The pressure at which ZrSe2 (CdI2 type) reaches a given lattice parameter a

For ZrSe2 (CdI2 type), the question is which pressure brings the lattice parameter a to 3.6498 Å, within 0.0060 Å. Runs with PBE+D3(BJ) in GPAW settle it. Calculations are available only at the following settings: 0, 1.5, 3 and 4.5 GPa.

At 0 GPa, the starting point, the result is 3.7334 Å.
It helps here to recall that pressure usually shortens the lattice parameters. The value obtained so far is too high, so the next run uses 1.5 GPa, on the side this indicates, and yields 3.7013 Å.
The last two runs, joined by a straight line, point to roughly 3.9 GPa. At 4.5 GPa, the nearest available setting, the result is 3.6384 Å.
Since the target falls between the results at 1.5 GPa and 4.5 GPa, we choose 3 GPa, which lies between them, and obtain 3.6676 Å.
Between the results for 3 GPa and 4.5 GPa, which are neighbours among the available settings, lies the target of 3.6498 Å. Neither result falls within the tolerance, so no setting satisfies the search. The nearer is 4.5 GPa, giving 3.6384 Å, and a straight line between the two results would reach the target at about 3.9 GPa.